At what strain along [0001] under uniaxial stress does the volume per atom of ZrHfN2 (P-6m2) come to 12.053 Å³, within 0.010 Å³? To answer this, we carried out PBE calculations with Quantum ESPRESSO. Only the settings 0, +1.2, +2.4 and +3.6 % are accessible in these calculations.

The search begins at +2.4 %, with a result of 12.146 Å³. Our value is too high. We know that stretching a crystal usually gives it more volume, so the next setting to try is +1.2 %, and it yields 12.053 Å³. This is within the tolerance of the target, and the search ends here.